Which of these 9 crystals of space group R-3m has a maximum zone-centre phonon frequency without LO shift of 639 cm⁻¹, within 20 cm⁻¹? The maximum zone-centre phonon frequency without LO shift is calculated for one candidate at a time with PBEsol in VASP.

Earlier calculations give the mean nearest-neighbour distance for each candidate:

| candidate | mean nearest-neighbour distance (Å) |
|---|---|
| ZnGeN2 | 2.08 |
| Ba2CuClO2 | 2.29 |
| LaAlH6 | 1.82 |
| ZnHgSe2 | 2.70 |
| InTlS2 | 2.77 |
| LiInS2 | 2.63 |
| NaTlF2 | 2.46 |
| TiNbSi2 | 2.52 |
| Ca2IN | 2.67 |

The choice is guided by earlier results for crystals of space group R-3m. There, crystals with a larger mean nearest-neighbour distance mostly had a lower maximum zone-centre phonon frequency without LO shift.

We start with InTlS2 and get 268 cm⁻¹. Since the result is too low, we turn to TiNbSi2, which has a smaller mean nearest-neighbour distance (2.52 Å). It gives 404 cm⁻¹. The linear estimate is a mean nearest-neighbour distance of about 2.09 Å. ZnGeN2, whose mean nearest-neighbour distance is 2.08 Å, comes nearest and gives 626 cm⁻¹. This crystal meets the target, and we stop.